Which of the crystals of four elements has the wanted Young's modulus

The task is to find, among 14 crystals of four elements, a crystal with a Young's modulus of 168.37 GPa, within 6.00 GPa. We calculate the Young's modulus for one candidate after another, with PET-OMAD-S in UPET. The following table gives the mean nearest-neighbour distance for each candidate, as obtained in earlier calculations.

\begin{tabular}{lrr}
\hline
candidate & structure & mean nearest-neighbour distance (Å) \\
\hline
Al2Ga2PN3 & Pmm2 & 1.98 \\
Zn6Te3Se2S & P3m1 & 2.47 \\
Al2B6AsP7 & P3m1 & 2.03 \\
TaGeSnC & P3m1 & 2.22 \\
Mg2Zn2Te3Se & Pm & 2.60 \\
Si5GeSnPb & Cm & 2.45 \\
Zn2Cd2Te3S & Cm & 2.55 \\
Nb2FeRuSb2 & P-4m2 & 2.58 \\
InTlCu2Se4 & I-4 & 2.45 \\
Al3SbAs3P & Pm & 2.46 \\
Mg2Cd4Se5S & P3m1 & 2.58 \\
AlB2AsP2 & P3m1 & 2.07 \\
Ti3TaSi2Ge2 & Pmmm & 2.59 \\
Al2GaSb2As & I-4m2 & 2.57 \\
\hline
\end{tabular}

To choose among the candidates, we use a trend seen in earlier results for crystals of four elements: those with a larger mean nearest-neighbour distance mostly show a lower Young's modulus.

Our starting candidate is Zn6Te3Se2S. Its Young's modulus turns out to be 65.94 GPa. This is too low, so we turn to a crystal with a smaller mean nearest-neighbour distance: AlB2AsP2, whose mean nearest-neighbour distance is 2.07 Å. It gives 166.73 GPa. Since this falls within the tolerance, this crystal is the answer, found after two runs.